For LiFeP (P4/nmm), we look for the strain along [001] under uniaxial stress at which the uniaxial stress comes to −1.62 GPa, allowing 0.30 GPa either way. We use PBEsol in the unnamed plane-wave code for each calculation. We can only run the calculations at the following settings: -3, -1.5, +1.5 and +3 %. Values in between are not available.

For a start, we try −3 %, which gives −3.44 GPa. The value so far is too low. Since more stretching needs more tensile stress, the next run uses +1.5 %, and it gives 1.53 GPa. A straight line through the last two runs reaches the target at about −1.4 %. The nearest setting available is −1.5 %, and it gives −1.69 GPa. That is close enough to the target of −1.62 GPa, so the search stops here after three runs.

Below you will find all of the runs above, listed in the order in which they were done.

| strain (%) | uniaxial stress (GPa) |
|---|---|
| −3 | −3.44 |
| 1.5 | 1.53 |
| −1.5 | −1.69 |